Among 13 crystals that contain boron, one with a shear modulus of 41.7 GPa, within 9.0 GPa, is sought. Calculations use PBE in Quantum ESPRESSO, for one candidate at a time. Earlier calculations provide the volume per atom for each candidate, as listed in the table.

| candidate | structure | volume per atom (Å³) |
|---|---|---|
| BN | wurtzite | 5.97 |
| B2PN | P3m1 | 8.85 |
| BP | wurtzite | 11.75 |
| B3PN2 | I-4m2 | 7.73 |
| B2PN | P-4m2 | 8.77 |
| LiBF4 | P-43m | 10.37 |
| In3BP4 | P-43m | 22.00 |
| BSb | zinc blende | 18.32 |
| B6Sb3AsP2 | P31m | 15.32 |
| B4PN3 | Cm | 7.35 |
| VB | rock salt | 9.80 |
| MgB2 | P6/mmm | 9.60 |
| Al3BP4 | P-43m | 18.34 |

For crystals that contain boron, a larger volume per atom mostly goes with a lower shear modulus. The search uses this trend to pick candidates.

For B2PN (P3m1), the first candidate, the shear modulus is 185.0 GPa. Since the result is too high, B6Sb3AsP2 comes next. Its volume per atom of 15.32 Å³ is larger. The calculation gives 106.1 GPa. The last two results define a straight line. It meets the target at a volume per atom of about 20.60 Å³. In3BP4, at 22.00 Å³, is nearest among those left. It yields 39.5 GPa. This is the crystal that was looked for. The search took three runs.